Using VASP with r2SCAN-L, the workflow calculates the band gap of 10 crystals that contain gallium one by one until it finds a value of 1.660 eV, within 0.080 eV. As a starting point, the workflow draws on earlier calculations of the mean nearest-neighbour distance, listed here for every candidate.

```
candidate	mean nearest-neighbour distance (Å)
Ga3In5 (Fmmm)	3.1016
Ga2CdSiAs4 (I-42m)	2.4279
AlGaB2N4 (R3m)	1.6649
YGaN2 (R-3m)	2.2600
GaN (wurtzite)	1.9535
GaIn4B3Sb8 (P3m1)	2.4913
ScGaN2 (R-3m)	2.1731
GaSbN2 (R-3m)	2.2591
AlGaInP3 (I4mm)	2.4346
AlGa2InP4 (P-42m)	2.3926
```

In earlier results for crystals that contain gallium, crystals whose mean nearest-neighbour distance is larger mostly have a band gap that is smaller, which serves as a guide for the selection.

For GaIn4B3Sb8, the first crystal calculated, the band gap is 0.000 eV.

With the last result too low, GaN is chosen next for its smaller mean nearest-neighbour distance of 1.9535 Å. Its calculation gives 1.950 eV.

Drawing a straight line through the two most recent results places the target near a mean nearest-neighbour distance of 2.0335 Å. The nearest remaining crystal is ScGaN2, at 2.1731 Å, which yields 1.669 eV.

This crystal is therefore the one the search was looking for, and the search ends after three runs.